The target was a Debye temperature of 1082 K, within 20 K. The candidates were 11 crystals that contain boron. I calculated one at a time, with LDA in Quantum ESPRESSO 7.5. Here are the candidates with their known mean atomic masses:

```
candidate	structure	mean atomic mass (u)
Hf2VB6	R-3m	53
Hf3TiB8	P6/mmm	56
GaB2P3	P3m1	31
AlB3As2P2	R3m	34
BP	zinc blende	21
AlB2SbP2	P3m1	39
AlBP2	P-4m2	25
Sc2ZrB6	R-3m	27
ZrB2	P6/mmm	38
Ga2BP3	P3m1	41
B6Sb5P	P3m1	59
```

For crystals that contain boron, earlier results show a clear trend. A higher mean atomic mass usually means a lower Debye temperature. So I picked candidates with that in mind. I started with AlBP2, which gave 712 K. That falls short. A crystal with a lower mean atomic mass should help, so I ran BP, whose mean atomic mass is 21 u. It gave 1078 K. This one fits, so I stopped here.